**Searching among crystals that contain selenium for a given formation energy**

The aim is to identify, among 12 crystals that contain selenium, one with a formation energy of −0.34 eV/atom within 0.03 eV/atom, and to this end the candidates are calculated one at a time with PET-OMAD-S in UPET 0.3.1. For all candidates the mean atomic mass is known in advance, as the following table shows.

| candidate | structure | mean atomic mass (u) |
|---|---|---|
| AuBiSe2 | P3m1 | 141 |
| Pb4Te3Se | Pm-3m | 161 |
| InBiSe | P3m1 | 134 |
| Zn5TeSe2S2 | Imm2 | 68 |
| Zn3Se2S | Imm2 | 64 |
| Sn4PbSe5 | I4/mmm | 108 |
| InAg3Se2 | Pmmm | 99 |
| In2CuAsSe2 | I-4m2 | 88 |
| ZnCdSe2 | R3m | 84 |
| Sn4Te2SeS5 | Cm | 81 |
| Cd3HgTeSe3 | P3m1 | 113 |
| CdCu2SnTeSe3 | Aem2 | 90 |

Among crystals that contain selenium, a higher mean atomic mass has mostly gone together with a higher formation energy in earlier results, which provides a guide for the search.

The first candidate is CdCu2SnTeSe3, and its formation energy is calculated to be −0.29 eV/atom. Since this is too high, a crystal with a lower mean atomic mass is taken next: ZnCdSe2, with a mean atomic mass of 84 u, which gives −0.60 eV/atom. A linear estimate from the two latest results gives a mean atomic mass of about 89 u for the target, and In2CuAsSe2, which at 88 u comes nearest among the remaining crystals, gives −0.33 eV/atom. This crystal thus meets the target of −0.34 eV/atom, which concludes the search.